PBE calculations in VASP 6.6.1, done one candidate at a time, are used to find which of 13 crystals of space group R3m that contain germanium has a maximum zone-centre phonon frequency without LO shift within 30.0 cm⁻¹ of 500.6 cm⁻¹.

Earlier calculations provide the bulk modulus of all candidates, listed here.

```
candidate   bulk modulus (GPa)
GeSe                      35.4
GeTe                      32.6
GeSiC2                   191.4
MgGeSeS                   56.2
GeSnS2                    36.4
TiGe2SnO6                110.6
GeSb7                     32.3
ZnGeN2                   144.6
GeS                       37.5
Li2AlGaGe2                52.9
Si6GeSn                   75.2
Si3Ge                     81.7
MgGeN2                   128.9
```

For crystals of space group R3m that contain germanium, earlier results suggest that the maximum zone-centre phonon frequency without LO shift is mostly higher where the bulk modulus is higher. We use this as a guide.

The first candidate is MgGeN2, and its maximum zone-centre phonon frequency without LO shift comes out as 794.0 cm⁻¹. Since the result is above the target, the next candidate should have a lower bulk modulus. We choose Si6GeSn (75.2 GPa), which gives 463.8 cm⁻¹. We next take Si3Ge, whose bulk modulus of 81.7 GPa is closest to the linear estimate of 81.2 GPa from the last two results. It gives 481.6 cm⁻¹. After three runs, Si3Ge gives 481.6 cm⁻¹, which meets the target of 500.6 cm⁻¹.